The task: find the share of Ni replaced by Pt at which Ni2SiGe (P2_1/m) has a formation energy of -0.4813 eV/atom, within 0.0080 eV/atom. We calculate with optB88-vdW in SIESTA. The answer has to come from a fixed set of settings, because runs are possible only at 0, 25, 50, 75 and 100 %.

At 50 %, our first run yields -0.3863 eV/atom.

The result is above the target. To find the direction, we run at 0 % as well, and obtain -0.3237 eV/atom.

The value drifts the wrong way, so we switch to the other side with 75 % and obtain -0.4522 eV/atom.

A straight line through the last two runs reaches the target at about 92 %. The nearest available setting is 100 %, which gives -0.4811 eV/atom.

The result matches -0.4813 eV/atom within the tolerance, which ends the search.

For reference, the table sets out all the runs so far, from first to last.

\begin{tabular}{lr}
\hline
share replaced (\%) & formation energy (eV/atom) \\
\hline
50 & -0.3863 \\
0 & -0.3237 \\
75 & -0.4522 \\
100 & -0.4811 \\
\hline
\end{tabular}